## Finding a crystal with a given maximum zone-centre phonon frequency without LO shift among crystals of three elements

Which of 11 crystals of three elements has a maximum zone-centre phonon frequency without LO shift of 375.23 cm⁻¹, within 6.00 cm⁻¹? We calculate the maximum zone-centre phonon frequency without LO shift for one candidate at a time, with MACE-MPA-0 in MACE. The table below shows the bulk modulus for each candidate, taken from earlier calculations.

<table>
<tr><th>candidate</th><th>structure</th><th>bulk modulus (GPa)</th></tr>
<tr><td>HfNiSi4</td><td>R-3m</td><td>110.2</td></tr>
<tr><td>MgCd4S5</td><td>R3m</td><td>51.5</td></tr>
<tr><td>Ge5Pb2C</td><td>P3m1</td><td>53.4</td></tr>
<tr><td>NiP4C3</td><td>I-42m</td><td>120.2</td></tr>
<tr><td>Hf2V2N3</td><td>R3m</td><td>229.7</td></tr>
<tr><td>Cr3FeSi4</td><td>R3</td><td>167.6</td></tr>
<tr><td>Al5Ga3Au4</td><td>P-42m</td><td>90.8</td></tr>
<tr><td>Cd5Te4Se</td><td>I-4m2</td><td>34.0</td></tr>
<tr><td>Co3PdSi4</td><td>R3</td><td>223.4</td></tr>
<tr><td>InMo4Se8</td><td>F-43m</td><td>74.6</td></tr>
<tr><td>ZrIn3N4</td><td>Pm-3m</td><td>158.3</td></tr>
</table>

Earlier data on crystals of three elements show a trend. Those with a higher bulk modulus mostly also have a higher maximum zone-centre phonon frequency without LO shift. We let this trend guide the search.

First we calculate Cr3FeSi4. We get 428.59 cm⁻¹.

Above the target. Next comes NiP4C3, with a lower bulk modulus of 120.2 GPa. It gives 435.26 cm⁻¹.

NiP4C3 breaks the rule of thumb. Its result moves away from the target. The bulk modulus alone does not decide. We continue. We need a lower value, so we move to a lower bulk modulus. Al5Ga3Au4 has 90.8 GPa and gives 284.52 cm⁻¹.

We draw a straight line through the last two points. It predicts the target near a bulk modulus of 108.5 GPa. The closest remaining candidate is HfNiSi4 (110.2 GPa). Its result is 374.97 cm⁻¹.

This is within the tolerance of the target, and the search stops after four runs.